The aim of this part of the work was to locate the strain along [001] under uniaxial stress for which the density of GaAs (zinc blende) equals 5.184 g/cm³ within a tolerance of 0.004 g/cm³. The calculations were carried out with PBEsol in GPAW. Since runs are possible only at -1.5, 0, +1.5 and +3 %, the answer is restricted to these values.

Starting at -1.5 %, we obtain 5.244 g/cm³. It is known that stretching a crystal usually lowers its density. As the current result was too high, this pointed to +1.5 % as the next setting, and the run there gave 5.187 g/cm³. This is close enough to the target of 5.184 g/cm³ to fall within the tolerance, which ended the search.